To find where the Fermi velocity of NiPt (P4/mmm) comes to 2.84 ×10⁵ m/s, within 0.01 ×10⁵ m/s, we vary the pressure and calculate each setting with AM05 in SIESTA. Each candidate setting must come from this list: 0, 4, 8 and 16 GPa.

Starting at 0 GPa, we get 2.76 ×10⁵ m/s.

The search starts at an extreme setting, and the value there is too low. That leaves only one direction to go. Setting 4 GPa comes next and yields 2.84 ×10⁵ m/s.

This result lies close enough to the target of 2.84 ×10⁵ m/s, and the search ends after two runs.